Calculations with rVV10 in the unnamed plane-wave code, made for one candidate at a time, are used to identify which of 10 crystals of space group P2/m that contain selenium has a density of states near the Fermi level of 0.544 states/eV per atom, within 0.030 states/eV per atom.

The following table lists the volume per atom of each candidate, known from earlier calculations.

\begin{tabular}{lr}
\hline
candidate & volume per atom (Å³) \\
\hline
GeSeS & 22.1 \\
IrMoSe4 & 21.7 \\
TaPtSe4 & 23.5 \\
IrRuSe4 & 20.9 \\
ZrMoSe4 & 23.2 \\
HfPtTe2Se2 & 27.4 \\
PtWSe4 & 22.6 \\
IrOsSe4 & 21.2 \\
PtMoSe4 & 22.3 \\
HfSnTe2Se2 & 30.6 \\
\hline
\end{tabular}

Previous results show a trend within crystals of space group P2/m that contain selenium: a larger volume per atom mostly goes with a lower density of states near the Fermi level. The search uses this to choose.

Calculation begins with HfSnTe2Se2, which gives 0.433 states/eV per atom.

Because the last result is too low, HfPtTe2Se2 is chosen next for its smaller volume per atom, 27.4 Å³. It yields 0.257 states/eV per atom.

Against expectation from the volume per atom, the value for HfPtTe2Se2 lies further from the target. Other factors evidently play a part, and the search continues. A smaller volume per atom is needed after this low result, and TaPtSe4, at 23.5 Å³, is calculated next, giving 0.572 states/eV per atom.

This crystal is therefore the one sought, and the search ends.